At which pressure does the lattice parameter a of NaCl (rock salt) hit 5.4611 Å, within 0.0200 Å? We find out by running SCAN calculations in VASP. We can run the calculations at 0, 2, 4, 6 and 8 GPa and at no other settings.

First up is 0 GPa, giving 5.5580 Å. So far the result is too high. We know that pressure usually shortens the lattice parameters, so that points to 2 GPa as the next setting. It gives 5.4565 Å. The search ends here, since this is within the tolerance. Total: two runs. Exactly 5.4611 Å would fall at about 1.91 GPa, going by interpolation between the runs.